One candidate at a time, the band gap of 15 crystals that contain zinc is calculated with rSCAN in GPAW until one comes to 1.551 eV within 0.100 eV. The crystal structures had been relaxed beforehand with r2SCAN. Each candidate's mean atomic mass is known in advance:

```
candidate    structure  mean atomic mass (u)
ZnHg5Te6          P31m                 152.8
Mg2ZnCdS4           Cm                  44.3
Zn4SeS3             Pm                  54.6
TiZnBr6            R-3                  74.1
MgZnO2            R-3m                  30.4
Zn2BiBr           R-3m                 104.9
Zn7HgTe7Se          Pm                 101.9
ZnCuAgSiS4         I-4                  49.1
Zn2CdSe3        Cmc2_1                  80.0
Zn3TeS2           P3m1                  64.6
ZnIn2Te2Se2       Fmm2                 101.2
ZnIn2Se4         I-42m                  87.3
ZnHgTeSe           R3m                 118.1
Mg3Zn3Se5S          Cm                  58.0
ZnSiN2           P-6m2                  30.4
```

Among crystals that contain zinc, a higher mean atomic mass has mostly gone with a smaller band gap in earlier results. The choice follows this. First comes ZnHg5Te6. Its band gap is 0.000 eV. As the value is below the target, ZnIn2Te2Se2 is chosen next for its lower mean atomic mass of 101.2 u. It yields 0.804 eV. The straight line through the two latest results meets the target at a mean atomic mass near 53.3 u. The next candidate, Zn4SeS3 (54.6 u), returns 2.369 eV. A straight line through the last two results puts the target at a mean atomic mass of about 79.0 u. Of those left, Zn2CdSe3 comes nearest (80.0 u) and gives 1.532 eV. Close enough to 1.551 eV, so this crystal is the one looked for.